I am looking for the share of N replaced by P at which the Debye temperature of AlN (wurtzite) comes to 875 K (within 20 K), using PBEsol in VASP 6.6.1. My runs are restricted to 0, 16.7, 66.7, 83.3 and 100 %.

I started at 83.3 %, which gives 559 K. That is too low, but from one run I cannot yet say which way the setting should change. A second run at 16.7 % gives 812 K. From a straight line through the two most recent points, the target should be near 0 %. Running at 0 %, the closest available setting, gives 917 K. The results for 0 % and 16.7 %, two neighbouring settings, bracket the target of 875 K, but both are outside the tolerance, so the search ends without a match. My closest result is 917 K, for 0 %. A straight line between the two results meets the target at about 7 %.